# Target maximum zone-centre phonon frequency without LO shift among crystals of space group P2

Target: a maximum zone-centre phonon frequency without LO shift of 429.21 cm⁻¹, within 20.00 cm⁻¹, among 11 crystals of space group P2. Each candidate is calculated in turn with PET-OMat-S in UPET.

The table lists the volume per atom of the candidates, taken from earlier calculations.

| candidate | volume per atom (Å³) |
|---|---|
| Co2WMoO8 | 11.299 |
| WMoSi4 | 13.575 |
| AgAuSn6Bi2 | 27.449 |
| MgCuMo2O8 | 11.163 |
| MgCdMo2O8 | 12.142 |
| WSiGeO6 | 16.774 |
| GaCuW2O8 | 11.248 |
| MgZnTe2O8 | 11.581 |
| HfNbV2O8 | 12.869 |
| TiNbVSi6 | 13.945 |
| Ti2Al5Pt | 15.916 |

In crystals of space group P2, earlier results link a larger volume per atom mostly to a lower maximum zone-centre phonon frequency without LO shift. This trend guides which candidate comes next.

The maximum zone-centre phonon frequency without LO shift of Ti2Al5Pt, the first candidate, comes out as 354.23 cm⁻¹. The result is too low. Next is WMoSi4, whose volume per atom is smaller (13.575 Å³), giving 428.56 cm⁻¹. This lies within tolerance, so this crystal is the one sought.